## Search over biaxial strain in the (0001) plane for a target in-plane stress of WMoN2 (P-3m1)

Target: an in-plane stress of -4.808 GPa (within 0.900 GPa) for WMoN2 (P-3m1). The biaxial strain in the (0001) plane is varied and each setting is calculated with MACE-MPA-0 in MACE. The answer is limited to the computed settings, which are -1, -0.5, +0.5 and +1 %.

First run: +1 %, giving 8.675 GPa. The current result is too high, and more stretching needs more tensile stress. The search therefore moves to +0.5 %. This gives 4.542 GPa. Drawing a straight line through the last two runs puts the target near -0.63 %. The closest available setting is -0.5 %, which gives -4.953 GPa. The result lies within the tolerance, and the search stops here.